## Finding the biaxial strain in the (001) plane that gives Zr2TiSiO8 (I-4m2) a desired in-plane stress

Calculations with MACE-MPA-0 in MACE are used to determine the biaxial strain in the (001) plane at which Zr2TiSiO8 (I-4m2) reaches an in-plane stress of 3.2 GPa, allowing a deviation of 0.6 GPa. Calculations are available only at -2, -1, +1 and +2 %, so the answer can be given only in terms of these settings.

Starting at +2 %, the first run returns 5.7 GPa.

The present value is too high. Given that more stretching needs more tensile stress, the appropriate step is towards -1 %, and the run at that setting returned -3.3 GPa.

The last two runs, joined by a straight line, suggest that the target lies at about +1.2 %. The next run therefore uses +1 %, the nearest setting available, and gives 3.0 GPa.

Since this agrees with the target of 3.2 GPa within the tolerance, no further runs are needed.